The task is to find the shear strain between [1-100] and [11-20] that brings the mean nearest-neighbour distance of SiC (P6_3mc) to 1.8746 Å, within 0.0007 Å. Each run is a PBEsol calculation in GPAW 26.7.0. Runs are available only at 0, +1.5, +3 and +4.5 %.

The search starts at +3 %, which gives 1.8788 Å. The value lies above the target. One point does not fix the direction. So we try +4.5 % next, which gives 1.8745 Å. This falls within the tolerance. No further runs are needed.